### Strain along [110] under uniaxial stress as a control on the minimum direct gap of ZnCd3Te4 (P-43m)

We search for the strain along [110] under uniaxial stress that brings the minimum direct gap of ZnCd3Te4 (P-43m) to 1.334 eV, with a tolerance of 0.007 eV. Each run uses r2SCAN+D3(BJ) in GPAW. All structures had been relaxed beforehand with LDA. Only the settings -3.6, -2.4, -1.2 and 0 % are available for runs.

The first run, at 0 %, gives 1.480 eV. The first result, taken at an end of the range, was too high. This leaves only one direction open. Running with -1.2 % gives 1.439 eV.

The last two runs define a line that meets the target near -4.3 %. Running at -3.6 %, the nearest setting, gives 1.332 eV. The deviation from the target of 1.334 eV is within the tolerance, so no further runs are needed.

The table below lists all runs described above, in the order in which they were made.

```json
[
  {"strain (%)": 0, "minimum direct gap (eV)": 1.480},
  {"strain (%)": -1.2, "minimum direct gap (eV)": 1.439},
  {"strain (%)": -3.6, "minimum direct gap (eV)": 1.332}
]
```